# GaN (wurtzite): reaching a target mean nearest-neighbour distance by varying the strain along [0001] under uniaxial stress

The question here is at which strain along [0001] under uniaxial stress the mean nearest-neighbour distance of GaN (wurtzite) reaches 1.944 Å, within 0.001 Å. Calculations with PBEsol in Quantum ESPRESSO answer it. One thing to be aware of is that the setting cannot be varied freely. Runs are possible at -3, -2, -1 and 0 % and at no other values.

Starting at 0 %, the value is 1.946 Å. The current result is too high, and stretching a crystal usually moves its atoms apart. Putting those two together, the next setting to try was −1 %. It gave 1.944 Å. That is within the tolerance, so the search stops here.